Target band gap among crystals of space group P3m1 that contain sulfur

This section searches 11 crystals of space group P3m1 that contain sulfur for a band gap of 1.28 eV ± 0.07 eV. Calculations use PBEsol in FLEUR MaX-R8.1, one candidate at a time. Crystal structures were relaxed with r2SCAN before these calculations. Mean atomic mass of the candidates, known in advance:

| candidate | mean atomic mass (u) |
|---|---|
| Zn4Se3S | 66 |
| MgGeSnS3 | 52 |
| Mg4Se3S | 46 |
| Zn2BeSe2S | 55 |
| Cd3TeS2 | 88 |
| ScAgS2 | 54 |
| Hg4SeS3 | 122 |
| Hg4Se3S | 134 |
| ZnHg2PbTe2S2 | 124 |
| Cd4TeSe2S | 96 |
| CdPbS2 | 96 |

Among crystals of space group P3m1 that contain sulfur, a higher mean atomic mass has mostly gone with a smaller band gap in earlier results, and the search uses this.

Hg4SeS3 is calculated first. Result: 0.00 eV. Since the value is below the target, Cd3TeS2 is chosen for its lower mean atomic mass (88 u). Result: 0.00 eV. The result falls short of the target. The next choice, Mg4Se3S, has a lower mean atomic mass of 46 u and gives 2.65 eV. Linear estimate from the last two results: mean atomic mass ≈ 68 u. Nearest remaining candidate: Zn4Se3S (66 u), result 1.28 eV. The result matches 1.28 eV, so this crystal is the one sought. The search ends after four runs.